Calculations with PBE in VASP 6.6.1 were performed for one candidate at a time, in order to identify among 10 crystals of space group Pmm2 that contain nitrogen one whose density is 9.604 g/cm³, within 0.200 g/cm³.

Known values of mean atomic mass for the candidates are given in the table.

```
candidate,mean atomic mass (u)
YSc3In2N6,44.79
Al3Ga3P5N,38.25
YSc3Al2N6,30.15
HfNb3N4,64.15
Al2GaBN4,23.82
NbVN2,42.97
HfNb7C2N6,58.56
Ti2BrN,47.41
YScAl2Ga2N6,34.28
YSc3Ga2N6,37.27
```

Earlier results for crystals of space group Pmm2 that contain nitrogen show that those with a higher mean atomic mass mostly have a higher density. This relation was used to guide the choice of candidates.

1. First, HfNb7C2N6 was calculated, yielding a density of 8.805 g/cm³.
2. A crystal with a higher mean atomic mass was needed after this low value, and HfNb3N4, at 64.15 u, was calculated, giving 9.737 g/cm³.

The result matches the target of 9.604 g/cm³, and the search among the crystals was ended.